# Screening crystals of space group Amm2 by band gap

Here we search 10 crystals of space group Amm2 for a band gap of 2.5 eV, to within 0.1 eV. Each candidate is calculated in turn with PW91, using GPAW 26.7.0. Structure relaxation was done separately, with PBE, ahead of the calculations reported here.

The mean atomic mass of each candidate is already known and is listed below.

```
candidate,mean atomic mass (u)
Ta3CN2,97
Ag4SeS,90
MnFeNi2PdPt3,115
Hf3TiO8,59
In4Sb3P,107
Hf3WO8,71
SrPbBi4O8,90
NaAgAuAs,101
Au4SeS,150
Cu4SeS,61
```

In earlier results for crystals of space group Amm2, a smaller band gap mostly came with a higher mean atomic mass, so the mean atomic mass serves as a guide.

1. We start with MnFeNi2PdPt3. Its band gap comes out at 0.0 eV.
2. Too low, so the next pick has a lower mean atomic mass. That is Hf3TiO8, at 59 u, and it comes out at 2.7 eV.
3. By a straight line through the two latest points, the target corresponds to a mean atomic mass of about 63 u. We pick Cu4SeS, at 61 u, and get 0.4 eV.

Result: no crystal found. The expected mean atomic mass is somewhere between 59 u and 61 u, going by the data so far and the rule used to pick candidates. No untried candidate lies in that interval. For reference, the closest value came from Hf3TiO8: 2.7 eV.